The aim is to find the biaxial strain in the (001) plane for which GaIn4Sb5 (Cm) has an in-plane stress of -0.7 GPa, with a tolerance of 0.2 GPa. Each run is a calculation with PBE in VASP. Results can be looked up for the settings -2.4, -1.2, +1.2 and +2.4 %, but not for any intermediate setting.

The search begins with a run at -2.4 %. The result is -1.7 GPa.
We know that more stretching needs more tensile stress. With the value too low, the next run uses -1.2 % and gives -0.8 GPa.
This is within the tolerance, so the search stops here.